### The pressure at which Li2O (antifluorite) reaches the wanted longitudinal speed of sound

We looked for the pressure that brings the longitudinal speed of sound of Li2O (antifluorite) to 9.623 km/s, with a tolerance of 0.040 km/s, using PBEsol in VASP 6.6.1. The runs were limited to 0, 2.5, 5 and 10 GPa, so no other settings were available to us.

The first run, at 0 GPa, gives 9.380 km/s.

The value from the first run, at the extreme setting, was too low. With only one direction left to go, we moved on to 5 GPa. This run gave 9.870 km/s.

A linear estimate based on the last two runs gives about 2.5 GPa. We ran 2.5 GPa, as close to that as possible, and obtained 9.638 km/s.

This is close enough to 9.623 km/s, and we are done after three runs.